The search covers 11 films with (010) faces that contain chlorine, looking for an electron affinity of 3.408 eV with a tolerance of 0.100 eV. Each candidate is calculated separately with PBEsol in GPAW 26.7.0.

Values of the band gap, known from earlier calculations, are given for each candidate in the table below.

```
candidate,crystal structure,film,band gap (eV)
ZnCl2(010),Pna2_1,11.7 Å,3.5
Li2AgCl3(010),Immm,10.5 Å,3.0
Si2Ge2Cl(010),–,"13 Å, H-capped, Cl at the surface",0.3
Sr2BrCl3(010),–,"13 Å, Br at the surface",4.5
SiGe3Cl(010),–,"13 Å, H-capped, Cl at the surface",0.2
Bi4PClO4(010),C2/m,3.8 Å,1.0
AgBi2S3Cl(010),P2_1/m,6.0 Å,1.0
Sr2CN2Cl2(010),C2/m,10.6 Å,3.2
Na2Ag3Cl5(010),C2/m,5.9 Å,2.0
CaCl2(010),Pnnm,12.8 Å,5.3
TlBiCl4(010),Cmmm,10.1 Å,1.9
```

Among films with (010) faces that contain chlorine, a larger band gap mostly goes with a smaller electron affinity, according to earlier results. The search uses this trend to pick the next candidate. Calculation starts with Si2Ge2Cl(010), whose electron affinity comes out at 5.332 eV. With the result above the target, the search moves to a larger band gap and takes Li2AgCl3(010) (3.0 eV), which gives 2.843 eV. From a linear estimate, the target should correspond to a band gap of about 2.4 eV. Next is Na2Ag3Cl5(010), whose band gap of 2.0 eV is nearest to that, giving 3.401 eV. With this result the crystal sought is found, and no further candidates are examined.